Selecting from crystals of space group Imm2 that contain nitrogen by density of states near the Fermi level

Target: a density of states near the Fermi level of 0.315 states/eV per atom ± 0.010 states/eV per atom, sought among 11 crystals of space group Imm2 that contain nitrogen. Each candidate is a separate PBEsol calculation in VASP 6.6.1.

For each candidate, the volume per atom is already known from earlier calculations and is given here.

```
candidate  volume per atom (Å³)
HfTiRuN3                  10.64
Ti2RuMoN2                 11.39
TiTaVN3                    9.50
Zr4HfCN4                  11.91
HfTi2CN2                  10.29
TiMo3N2                   11.68
HfNbWN3                   10.68
CrMo2CN2                   9.55
TaWN2                     10.36
Bi3N5                     14.87
AlGa2AsN2                 14.21
```

Earlier work on crystals of space group Imm2 that contain nitrogen suggests that their volumes per atom and densities of states near the Fermi level mostly move in opposite directions, a larger volume per atom going with a lower density of states near the Fermi level. That guided the selection here.

The search begins with AlGa2AsN2, whose density of states near the Fermi level comes out at 0.069 states/eV per atom. Too low. Moving to a smaller volume per atom, the search takes HfNbWN3, at 10.68 Å³, which returns 0.395 states/eV per atom. On a linear estimate the target corresponds to a volume per atom of about 11.55 Å³. Among those left, TiMo3N2 lies closest with 11.68 Å³. Its result is 0.383 states/eV per atom. To bring the value down, a candidate with a larger volume per atom is needed. Zr4HfCN4, whose volume per atom is 11.91 Å³, gives 0.310 states/eV per atom. At 0.310 states/eV per atom, Zr4HfCN4 is close enough to 0.315 states/eV per atom, which concludes the search after four runs.